Among 10 crystals that contain chlorine, we searched for one with a minimum direct gap of 2.1 eV, within 0.2 eV, calculating one candidate at a time with VASP at the PBE+D3 level. Structural relaxation preceded these calculations and was done with PBE. The mean atomic mass of each candidate, which was already known, is listed in the following table.

| candidate | mean atomic mass (u) |
|---|---|
| K3BrCl2 (Immm) | 45 |
| Cs2LiLaCl6 (P4/mmm) | 62 |
| RbKCl2 (P4/mmm) | 49 |
| CaClF (P6_3/mmc) | 32 |
| CuCl (wurtzite) | 49 |
| Na4AgCl5 (Immm) | 38 |
| CdSbS2Cl (Pnma) | 67 |
| SrCaNCl (R3m) | 44 |
| Bi3SbPClO4 (Cm) | 88 |
| Na3Ag2Cl5 (C2/m) | 46 |

Earlier results for crystals that contain chlorine show that those with a higher mean atomic mass mostly have a smaller minimum direct gap. This guides the choice among the candidates.

Calculated first, CuCl has a minimum direct gap of 0.5 eV. Being too low, this led us to a candidate with a lower mean atomic mass, namely CaClF (32 u), for which the calculation gives 5.5 eV. On a linear estimate, the target should be met at a mean atomic mass near 44 u. SrCaNCl, with a mean atomic mass of 44 u, is the nearest of the remaining crystals and gives 2.1 eV. This matches the target of 2.1 eV within the tolerance, so this crystal is the one in question.